For Sr2MgWO6 (I4/m), I want the biaxial strain in the (001) plane that puts the volume per atom at 11.92 Å³, within 0.03 Å³. The runs use PET-OMAD-S in UPET 0.3.1. Runs were possible only at -3, -2, -1 and 0 %, so the answer is limited to these settings.

The first run, at 0 %, gives 12.28 Å³. So far the result is too high, and stretching a crystal usually gives it more volume. I therefore tried -1 % next and got 12.12 Å³. From a straight line through the last two points, the target should lie at about -2.2 %. The closest setting I can use is -2 %, and it gives 11.98 Å³. The last step helped but not enough, so I go on to -3 %, which gives 11.84 Å³. I could not find a setting within the tolerance. -3 % and -2 % are adjacent settings whose results bracket 11.92 Å³, yet both miss it. -2 % comes closest, at 11.98 Å³. Interpolating linearly between them puts the target at about -2.4 %.